Screening crystals that contain iron for a target density of states near the Fermi level

The aim was to identify, among 11 crystals that contain iron, a crystal whose density of states near the Fermi level is 0.628 states/eV per atom to within 0.010 states/eV per atom, with each candidate calculated in turn by r2SCAN in VASP 6.6.1. Prior to these calculations, all structures were relaxed with PBE. The table below gives the known mean atomic mass for all candidates.

```
candidate,structure,mean atomic mass (u)
FeNi4Cu2Pt,P4mm,77
FeTe,NiAs type,92
MnFe2Co,R3m,56
MnFeB2,Amm2,33
Fe3Ni2,Immm,57
Fe2Co3Cu3,P4mm,60
FeCo2Ni4Pt,P4mm,75
Fe3TeO6,R3,39
AlFe3Mo3Ge,Pm,69
FeMo2,Fmmm,83
Fe5Pt2Os,Cmmm,107
```

For crystals that contain iron, earlier results indicate that the density of states near the Fermi level is mostly higher where the mean atomic mass is higher. We use this to guide the choice.

The first candidate is FeTe, with a calculated density of states near the Fermi level of 0.844 states/eV per atom.

The value lies above the target, and the next candidate, AlFe3Mo3Ge, has a lower mean atomic mass of 69 u. It yields 0.532 states/eV per atom.

Being too low, this led us to a candidate with a higher mean atomic mass, namely FeMo2 (83 u), for which the calculation gives 0.625 states/eV per atom.

This matches the target of 0.628 states/eV per atom within the tolerance, so this crystal is the one in question.